Search among crystals of space group R-3m for a target Young's modulus

The aim is to find, among 10 crystals of space group R-3m, a crystal whose Young's modulus is 230.6 GPa within 10.0 GPa. Each candidate is calculated in turn with PET-MAD-S 1.6 in UPET. The table below gives the mean nearest-neighbour distance of each candidate. All values come from earlier calculations.

| candidate | mean nearest-neighbour distance (Å) |
|---|---|
| SrCdF4 | 2.35 |
| ScVC2 | 2.15 |
| Zr5Al2C3 | 2.44 |
| Ba4CdHgSn2 | 3.64 |
| CdAu4 | 2.91 |
| MoGeO2 | 2.10 |
| ZrNb4C2N3 | 2.21 |
| NbGaS4 | 2.55 |
| In2TeS | 2.93 |
| Zr2HfAl2N5 | 2.14 |

The choice of candidates is guided by earlier results for crystals of space group R-3m. In these, the Young's modulus is mostly lower when the mean nearest-neighbour distance is larger.

Starting with CdAu4, the result is 41.1 GPa. The value lies below the target. The next choice is ZrNb4C2N3, with a smaller mean nearest-neighbour distance of 2.21 Å. It gives 317.0 GPa. A linear estimate from the last two results places the target near a mean nearest-neighbour distance of 2.43 Å. The closest remaining candidate is Zr5Al2C3, at 2.44 Å, which gives 235.4 GPa. This crystal is the one that was sought. Its value matches the target of 230.6 GPa within the tolerance.